A search among crystals of space group Cmc2_1 for a prescribed minimum direct gap

The target is a minimum direct gap of 1.25 eV ± 0.20 eV. Among 8 crystals of space group Cmc2_1, candidates are calculated one by one using HSEsol (VASP). All structures had been relaxed with PBEsol prior to these calculations. For guidance, the already known mean atomic mass of the candidates is tabulated below.

| candidate | mean atomic mass (u) |
|---|---|
| AlB2N3 | 15.1 |
| LiGe2N3 | 32.4 |
| Ge2N2O | 37.9 |
| GaB2As3 | 52.7 |
| Ag5PS4 | 69.9 |
| LiSi2N3 | 17.5 |
| Ag5BiS4 | 87.7 |
| Ag5SbS4 | 78.9 |

Candidates are ordered using a trend found earlier for crystals of space group Cmc2_1, in which a higher mean atomic mass mostly goes with a smaller minimum direct gap.

1. Starting with LiSi2N3, the minimum direct gap is 6.96 eV.
2. This is above the target, so the next candidate has a higher mean atomic mass: Ag5BiS4, with a mean atomic mass of 87.7 u. It gives 1.07 eV.

This crystal is therefore identified as the one sought, and no further candidates are examined.